The band gap as a search criterion across crystals of space group I4_1md

We search 11 crystals of space group I4_1md for a band gap of 2.304 eV. The tolerance is 0.070 eV. Candidates are calculated one after the other with PBE in VASP 6.6.1. Earlier calculations provide the following values of formation energy.

| candidate | formation energy (eV/atom) |
|---|---|
| TiSiO4 | −2.750 |
| HfTiO4 | −3.274 |
| GePbO4 | −1.132 |
| Ba2S3 | −1.620 |
| VCrO4 | −2.168 |
| CrMoB2 | −0.491 |
| TaVO4 | −2.625 |
| GeSnO4 | −1.585 |
| TaN | −1.119 |
| TiSnO4 | −2.299 |
| TiGeO4 | −2.287 |

Among crystals of space group I4_1md, those with a higher formation energy mostly have a smaller band gap, according to earlier results. The search uses this trend. For GePbO4, the first candidate, the band gap is 0.000 eV. Below the target, the search moves to a lower formation energy and takes HfTiO4 (−3.274 eV/atom). This gives 2.331 eV. This is the crystal sought. In total, two runs were made.